## The band gap across crystals that contain selenium and how to hit a target

Which of 12 crystals that contain selenium has a band gap of 0.483 eV, within 0.100 eV? We calculate the band gap for one candidate at a time with PBEsol+D3(BJ) in GPAW. Before these calculations, all structures were relaxed with r2SCAN.

For guidance, the table below gives the known mean atomic mass of every candidate.

| candidate | structure | mean atomic mass (u) |
|---|---|---|
| Mg2SeS | I-42d | 39.91 |
| Zn2CdTe2Se | Cm | 96.22 |
| CdCu2SnSe4 | I-42m | 84.26 |
| BeSe | zinc blende | 43.99 |
| Zn4BeSe5 | I-4 | 66.54 |
| Li2MgGeSe4 | I-42m | 53.34 |
| ZnCd3TeSe2S | Pm | 90.03 |
| Zn2GaAgSe4 | I-42m | 78.03 |
| Hg4Te2SeS | P-42m | 146.07 |
| Zn3Se2S | I-4m2 | 64.36 |
| GeSe2 | C222_1 | 76.86 |
| CdSe | wurtzite | 95.69 |

Among crystals that contain selenium, earlier results indicate that the mean atomic mass and the band gap tend to move in opposite directions. This is used to guide the choice. The first candidate is Zn4BeSe5, with a band gap of 1.663 eV. Since the result is above the target, the next candidate should have a higher mean atomic mass. We pick CdSe (95.69 u), which gives 0.502 eV. This crystal fits the target of 0.483 eV, which ends the search.